Goal: find the biaxial strain in its plane at which the mean nearest-neighbour distance of ZrSn3S8 (single layer) reaches 2.606 Å, within 0.002 Å. Calculations with PBE in CP2K answer this. We can run at -2.4, -1.2, 0, +1.2 and +2.4 %, nothing in between.

A first calculation at −2.4 % yields 2.574 Å. Current result too low, and stretching a crystal usually moves its atoms apart, so the search moves to −1.2 %. Result: 2.585 Å. The last two runs give a linear estimate of about +1.1 %. Nearest available: +1.2 %, with 2.607 Å. Close enough to 2.606 Å, and the search stops here.